The density of BaNiSe2 (R-3m) is to be brought to 5.912 g/cm³ (tolerance 0.005 g/cm³) by varying the biaxial strain in the (0001) plane. Each run uses SevenNet-l3i5 in SevenNet. Settings that can be run are limited to -1, 0, +1 and +2 %.

Run 1, at 0 %, gives 5.975 g/cm³. Value too high at this point. Because stretching a crystal usually lowers its density, the correction points toward +1 %. Run at +1 %: 5.940 g/cm³. The last two runs, joined by a straight line, put the target near +1.8 %. At +2 %, the nearest setting, the result is 5.909 g/cm³. The target was 5.912 g/cm³, and this result is within tolerance. Done.

Below is a list of each run from first to last.

```
strain (%)  density (g/cm³)
0                     5.975
1                     5.940
2                     5.909
```